At which biaxial strain in the (001) plane does the strain normal to the plane of BeTe (zinc blende) come to 0.7 %, within 0.1 %? We run GFN1-xTB calculations in tblite 0.8.0 to find out. At present the workflow accepts just the settings -1.6, -0.8, +0.8 and +1.6 %.

The first run, at +1.6 %, gives −1.4 %. The result so far is too low. Since a crystal that is stretched in a plane usually gets thinner across it, the search moves to −0.8 %, which gives 0.7 %. The result matches 0.7 % within the tolerance, and the search stops after two runs.